The aim is a lattice parameter c of 18.297 Å for WSeS (R3m), within 0.040 Å, by changing the pressure. Each setting was calculated with PBE+D3(BJ), using VASP 6.6.1. Keep in mind that we can only run the calculations at 0, 1, 2 and 3 GPa, so the answer has to be one of those settings.

At 0 GPa, the starting point, the result is 18.623 Å. The current result is too high, and pressure usually shortens the lattice parameters. Putting those two together, the next setting to try was 2 GPa. It gave 18.197 Å. The results at 0 GPa and 2 GPa bracket the target. A run at 1 GPa, between them, gives 18.386 Å. Neither 1 GPa nor 2 GPa gives a value within the tolerance, although the target of 18.297 Å lies between their results and they are adjacent settings. The closest is 1 GPa, with 18.386 Å. A linear estimate places the target at about 1.5 GPa.